Picking one of the crystals of space group P4mm by its minimum direct gap

Here the question is which crystal among 12 crystals of space group P4mm reaches a minimum direct gap of 2.82 eV, within 0.09 eV. We calculate the minimum direct gap candidate by candidate with PBE in VASP.

The table below lists the formation energy of every candidate, taken from earlier calculations.

<table>
<tr><th>candidate</th><th>formation energy (eV/atom)</th></tr>
<tr><td>Ba2SrTi3O9</td><td>−3.1158</td></tr>
<tr><td>CaTiO3</td><td>−3.1247</td></tr>
<tr><td>BaCa2AsP</td><td>−1.0336</td></tr>
<tr><td>ScAlIn2N4</td><td>−0.4953</td></tr>
<tr><td>RbTaO3</td><td>−2.5812</td></tr>
<tr><td>MgCd2SnO4</td><td>−1.2609</td></tr>
<tr><td>Pb2BrClF2</td><td>−1.7645</td></tr>
<tr><td>MgTiO3</td><td>−2.7643</td></tr>
<tr><td>Sc3Al2InN6</td><td>−1.1729</td></tr>
<tr><td>HfSnPb2O6</td><td>−1.9862</td></tr>
<tr><td>SrTiO3</td><td>−3.1627</td></tr>
<tr><td>Li2Pt4BiAsO8</td><td>−1.0083</td></tr>
</table>

The choice of candidates is guided by earlier results for crystals of space group P4mm, in which a higher formation energy mostly comes with a smaller minimum direct gap. The first candidate is Li2Pt4BiAsO8, and the calculation gives 0.94 eV. Because the value is below the target, we look for a lower formation energy and take MgTiO3 (−2.7643 eV/atom). Its result is 3.17 eV. A straight line through the last two results puts the target at a formation energy of about −2.4887 eV/atom. Of the candidates left, RbTaO3 is closest, at −2.5812 eV/atom. It gives 2.85 eV. This matches the target of 2.82 eV, so the search stops after three runs.